# Selecting by mean nearest-neighbour distance among crystals of space group P4/mmm

Among 13 crystals of space group P4/mmm, I wanted to find one with a mean nearest-neighbour distance of 2.5778 Å, allowing 0.0200 Å. Rather than calculating all of them, I computed the mean nearest-neighbour distance with r2SCAN in VASP 6.6.1 for one candidate after another.

To guide the search, I use the mean atomic mass, which is known for all candidates and given below.

| candidate | mean atomic mass (u) |
|---|---|
| Zr3SnPb2O9 | 63 |
| Al3RhIr2 | 95 |
| TiTaSi2 | 71 |
| Pt2TeSe | 149 |
| NaLaPb2O6 | 67 |
| MgCuPBr | 50 |
| CaTiSO2 | 30 |
| TiMoCN | 42 |
| SrCaRu2O6 | 43 |
| NaLaHf2O6 | 61 |
| GePb3Te4 | 151 |
| NaLaTi2O6 | 35 |
| CoSiGe | 53 |

For crystals of space group P4/mmm, previous results indicate that the mean nearest-neighbour distance is mostly larger when the mean atomic mass is higher. This tells me which candidate to take next.

The search starts with GePb3Te4. Its mean nearest-neighbour distance is 3.1334 Å. The result is above the target. Moving to a lower mean atomic mass, I took TiTaSi2, at 71 u, which gives 2.5518 Å. Since the value falls short of the target, the next candidate should have a higher mean atomic mass. I chose Al3RhIr2 (95 u) and obtained 2.5840 Å. This crystal is the one sought, and three runs were enough to find it.